This search covers 13 point defects in crystals that contain magnesium. The goal is a defect formation energy of 13.0 eV, within 0.5 eV. Each candidate is calculated in turn with SevenNet-0 in SevenNet.

Previously calculated values of the outward shift of the neighbours are shown below. Each row is one candidate.

| candidate | crystal structure | defect | mean outward shift of neighbours (Å) |
|---|---|---|---|
| Mg3ZnO4 | R-3m | Zn vacancy, cell of 31 atoms | 0.08 |
| Mg2SiGeO6 | Cm | Mg vacancy (6-fold site), cell of 29 atoms | 0.00 |
| MgTa2O6 | P4_2/mnm | Mg vacancy, cell of 35 atoms | 0.11 |
| MgAlInO4 | R3m | In-on-Al antisite, cell of 28 atoms | 0.18 |
| MgPb3Te2Se2 | R-3m | Pb-on-Se antisite, cell of 32 atoms | 0.13 |
| Mg3CdF8 | P2/m | F vacancy (site 3 of 4), cell of 23 atoms | 0.00 |
| Mg2ZnO3 | P-3m1 | Mg vacancy (site 1 of 3), cell of 47 atoms | 0.12 |
| MgSn2Se2S | P-3m1 | Sn-on-S antisite, cell of 24 atoms | 0.07 |
| MgZnCdO3 | Cmc2_1 | Zn-on-Cd antisite, cell of 24 atoms | −0.17 |
| Mg5Zn2O7 | C2/m | O vacancy (next to 4 Mg and 2 Zn), cell of 41 atoms | −0.06 |
| Mg8SiGe3 | Pm-3m | Mg vacancy, cell of 23 atoms | 0.06 |
| Mg2Zn3S5 | R3m | Mg-on-Zn antisite (site 3 of 3), cell of 30 atoms | 0.06 |
| MgHfTa2O8 | C2 | Ta vacancy (site 1 of 2), cell of 23 atoms | 0.47 |

The choice of candidate relies on earlier results for point defects in crystals that contain magnesium. In those results, the defect formation energy is mostly higher where the outward shift of the neighbours is larger. The first candidate is the Mg vacancy in Mg8SiGe3. Its defect formation energy comes out as 1.3 eV. The value falls short of the target. The search moves to a larger outward shift of the neighbours. The Ta vacancy in MgHfTa2O8 has 0.47 Å and gives 15.7 eV. This lies above the target. Next is the In-on-Al antisite in MgAlInO4, whose outward shift of the neighbours is smaller, at 0.18 Å. Its result is 4.1 eV. The search stops with no crystal found. To fit, a crystal would need an outward shift of the neighbours of at least 0.18 Å and at most 0.47 Å. This follows from the results of three runs and from the rule used to pick candidates. No remaining candidate has such an outward shift of the neighbours. The nearest value came from the Ta vacancy in MgHfTa2O8, which has 15.7 eV.